At which pressure does the volume per atom of K3LiO2 (Pn-3m) reach 15.189 Å³, within 0.200 Å³? PET-OMat-S calculations in UPET answer this. The available settings are 0, 4, 8, 12 and 16 GPa, and no others.

Starting point: 4 GPa, giving 18.077 Å³. The value so far is too high. Since pressure lowers the volume per atom, the next setting is 12 GPa, which gives 15.956 Å³. A straight line through the last two results points to roughly 14.9 GPa. We take 16 GPa, the nearest setting available, and get 15.238 Å³. The result is close enough to 15.189 Å³, and the search ends here.